We look for the biaxial strain in the (010) plane that brings the density of TaMoSn2S8 (Pmm2) to 5.085 g/cm³, to within 0.006 g/cm³, with r2SCAN+D3(BJ) calculations run in VASP. No setting other than -0.5, 0, +0.5 and +1 % can be run.

The run at 0 % comes first and returns 5.044 g/cm³. The current result is too low. Because stretching a crystal usually lowers its density, the step goes to -0.5 %. It gives 5.083 g/cm³. The result is close enough to 5.085 g/cm³, and the search ends here.